## Finding a crystal with a given density of states near the Fermi level among crystals that contain cobalt

Which of 11 crystals that contain cobalt has a density of states near the Fermi level of 0.39 states/eV per atom, within 0.04 states/eV per atom? To find out, we calculate the density of states near the Fermi level with RPBE in GPAW for one candidate after another. The mean atomic mass of each candidate is already known and is listed below.

```
candidate,structure,mean atomic mass (u)
Al6CoAg,P-6m2,41.1
GaCo,CsCl type,64.3
Al6CoRh,P-6m2,40.5
AlCo,CsCl type,43.0
Co2AgSn,F-43m,86.1
Co2Cu,P4/mmm,60.5
Al3Co,P4/mmm,35.0
Al6CoPt,P-6m2,52.0
TiCoNiMo,F-43m,65.4
HfCoSi,half-Heusler,88.5
CoSi2,fluorite,38.4
```

Earlier results for crystals that contain cobalt show that those with a higher mean atomic mass mostly have a higher density of states near the Fermi level. This guides the choice of the next candidate.

We start with Al6CoRh. Its density of states near the Fermi level is 0.21 states/eV per atom. Since the value falls short of the target, Al6CoPt was taken next because of its higher mean atomic mass of 52.0 u. The result is 0.39 states/eV per atom. The search therefore ends with this crystal.